The aim is to find the biaxial strain in the (0001) plane at which the band gap of ZnSiO3 (R32) reaches 3.05 eV, within 0.02 eV. Calculations with PBEsol in VASP answer this. Runs were possible only at the settings -1, 0, +1 and +2 %.

Run one is at 0 %, with a result of 3.18 eV.

The result is above the target. With only one point, the direction is unknown. A run at +1 % gives 3.04 eV.

This value meets the target of 3.05 eV within the tolerance. The search is complete.